Using PBEsol in GPAW, we calculate the density of 9 crystals that contain oxygen one at a time until we find one that reaches 5.1 g/cm³ within 0.2 g/cm³.

For each candidate the mean atomic mass is already known, as the following table shows.

| candidate | structure | mean atomic mass (u) |
|---|---|---|
| Sr3SeO2 | I4/mmm | 62.30 |
| Sr3LaTaAl3O12 | Amm2 | 42.78 |
| YScAl2O6 | R3 | 28.38 |
| ZrTiSi2O8 | P-4m2 | 26.94 |
| HfTi2WO8 | Pmmm | 48.84 |
| ZnAg2SnO4 | P-3m1 | 57.98 |
| MgZn3O4 | I-42m | 35.56 |
| AlTlCO | P6_3mc | 64.84 |
| Mg2SiH2O5 | Imm2 | 15.87 |

Within crystals that contain oxygen, earlier results show that a higher density is mostly found together with a higher mean atomic mass, and we let this guide the choice.

The first candidate is Sr3LaTaAl3O12, and the calculation gives a density of 6.2 g/cm³.

This is too high, so a crystal with a lower mean atomic mass is chosen next: MgZn3O4, with a mean atomic mass of 35.56 u. It gives 5.0 g/cm³.

That falls within the tolerance, so the search ends here with this crystal after two runs.